Question: at which biaxial strain in its plane does the minimum direct gap of MoS2 (single layer) reach 1.69 eV, within 0.02 eV? Calculations with LDA in FLEUR answer it. The accessible settings are limited to 0, +1.5, +3 and +4.5 %.

A first run at +3 % yields 1.53 eV. Since the value is too low and the direction is not yet known, the next run is at 0 %. It gives 1.88 eV.

Drawing a straight line through the last two results puts the target near +1.6 %. The run at +1.5 %, the nearest setting, gives 1.69 eV. This lies within the tolerance of the target, so no further run is needed. Total: three runs.